# Search for the biaxial strain in the (001) plane that gives Ba2HfTiO6 (P4/mmm) a target minimum direct gap

At which biaxial strain in the (001) plane does Ba2HfTiO6 (P4/mmm) have a minimum direct gap of 1.89 eV? A deviation of up to 0.01 eV is accepted. The search uses PBE calculations run in CP2K. Runs are possible only at the following settings: 0, +1, +2 and +3 %.

The first run is made at +2 %. It gives 1.93 eV. The value is too high. A single run cannot show the direction. So a second run is made at +3 %, giving 1.89 eV. The target of 1.89 eV is met within the tolerance. The search stops here.